Using r2SCAN in GPAW, we searched for the share of O replaced by S at which the formation energy of Sr2CuO3 (Immm) equalled -1.8351 eV/atom within 0.0060 eV/atom. Runs could be carried out only at 0, 33.3, 66.7 and 100 %, so the search was restricted to these settings.

We began at 66.7 % and obtained -1.8228 eV/atom. The value was too high. Since one run could not tell us the direction, we tried 100 % next and obtained -1.6770 eV/atom. The result had moved away from the target, so 33.3 %, on the opposite side, was tried next, with -1.8381 eV/atom as the result. The value was within the tolerance of the target, which ended the search.

For reference, the runs were tabulated as follows, in the sequence in which they were performed.

```
share replaced (%)  formation energy (eV/atom)
66.7                                   -1.8228
100                                    -1.6770
33.3                                   -1.8381
```